## LiSnNO (Pca2_1): locating a target lattice parameter a as a function of share of Sn replaced by Ge

For LiSnNO (Pca2_1), the share of Sn replaced by Ge yielding a lattice parameter a of 5.52 Å to within 0.02 Å is sought. MACE-MPA-0 calculations with MACE 0.3.16 are used for this purpose. Runs could be performed at 0, 25, 50, 75 and 100 % only.

A value of 5.76 Å results from the initial calculation at 25 %. A value above the target is obtained, so a second point is required to establish the trend. At 0 %, 5.81 Å results. The last step went in the wrong direction, so 50 %, on the other side, is tried next, giving 5.67 Å. The last step went in the right direction but not far enough, so 75 % is tried next, giving 5.59 Å. A straight line through the last two runs reaches the target at about 97 %. The nearest available setting, 100 %, gives 5.48 Å. No setting meets the tolerance. The neighbouring settings 75 % and 100 % give results either side of the target of 5.52 Å, but neither lies close enough. The nearer is 100 %, with 5.48 Å, and a straight line between the two results reaches 5.52 Å at about 91 %.

All runs described above are listed in the table below in the order in which they were performed.

\begin{tabular}{lr}
\hline
share replaced (\%) & a (Å) \\
\hline
25 & 5.76 \\
0 & 5.81 \\
50 & 5.67 \\
75 & 5.59 \\
100 & 5.48 \\
\hline
\end{tabular}